# A search among crystals that contain nitrogen for a chosen minimum direct gap

Goal: a minimum direct gap of 1.3 eV, to within 0.1 eV. The candidates are 14 crystals that contain nitrogen. rev-vdW-DF2 calculations in Quantum ESPRESSO are run for one at a time.

The formation energy of every candidate is known from earlier calculations. Here they are.

| candidate | formation energy (eV/atom) |
|---|---|
| AlB5P2N4 (Cm) | -0.485 |
| InB2N3 (Cmcm) | -0.412 |
| Al3B3AsN5 (Amm2) | -0.546 |
| GaBN2 (P-62m) | -0.587 |
| Al4PN3 (P-6m2) | -0.215 |
| BN (Fmm2) | -1.363 |
| GaB3P2N2 (P-6m2) | 0.109 |
| AlB2N3 (C2/m) | -1.014 |
| AlB2N3 (P6_3/mcm) | -1.105 |
| AuBiNCl (R3m) | 0.357 |
| AlB3P2N2 (P3m1) | -0.122 |
| AlB3PN3 (P-6m2) | 1.374 |
| AlBN2 (Cmm2) | -0.889 |
| Al3B5N8 (Amm2) | -0.968 |

For crystals that contain nitrogen, earlier results help. When the formation energy is higher, the minimum direct gap is mostly smaller. The choice follows this trend. First up: AuBiNCl, with a minimum direct gap of 0.6 eV. That is too low. So a crystal with a lower formation energy comes next: AlB3P2N2, whose formation energy is -0.122 eV/atom. It gives 0.7 eV. This falls short. A lower formation energy should help, so AlB5P2N4 is tried. Its formation energy is -0.485 eV/atom, its result 1.2 eV. The result matches 1.3 eV within the tolerance. The search among the crystals stops here.